Finding the share of Se replaced by S that gives Zn2TeSe (P-4m2) a wanted lattice parameter a

For Zn2TeSe (P-4m2), we look for the share of Se replaced by S that brings the lattice parameter a to 4.1080 Å, within 0.0050 Å. Each setting is calculated with PBE+D4, using CP2K. The available settings are 0, 25, 50, 75 and 100 %. Runs at other values are not possible.

The first run, at 50 %, gives 4.1304 Å.

Too high. One run alone does not tell which way to move, so a second run follows at 25 %, giving 4.1556 Å.

From the last two results, a straight line meets the target at roughly 72 %. The run at 75 %, the closest available, gives 4.1074 Å.

With this, the target 4.1080 Å is met within the tolerance. The search is complete.